Out of 9 crystals with the half-Heusler structure that contain silicon, which one comes to a minimum optical phonon frequency of 228 cm⁻¹, within 2 cm⁻¹? We check the candidates one after another with LDA in VASP. From previous calculations, the candidates have these values of mean nearest-neighbour distance:

\begin{tabular}{lr}
\hline
candidate & mean nearest-neighbour distance (Å) \\
\hline
FeSiAs & 2.364 \\
NiPdSi & 2.376 \\
HfPtSi & 2.602 \\
NiRuSi & 2.347 \\
ZrPtSi & 2.618 \\
NiPtSi & 2.388 \\
AuSiAs & 2.651 \\
PtMoSi & 2.530 \\
IrMoSi & 2.506 \\
\hline
\end{tabular}

Past results for crystals with the half-Heusler structure that contain silicon point the way, since a larger mean nearest-neighbour distance in these crystals has mostly come with a lower minimum optical phonon frequency.

1. Our first calculation, for HfPtSi, gives 188 cm⁻¹.
2. That is too low, so the next pick has a smaller mean nearest-neighbour distance: NiPtSi, at 2.388 Å. It gives 196 cm⁻¹.
3. The value lies below the target. A crystal with a smaller mean nearest-neighbour distance should help, so NiRuSi (2.347 Å) is next, giving 228 cm⁻¹.

That settles it: this crystal is the one we were after.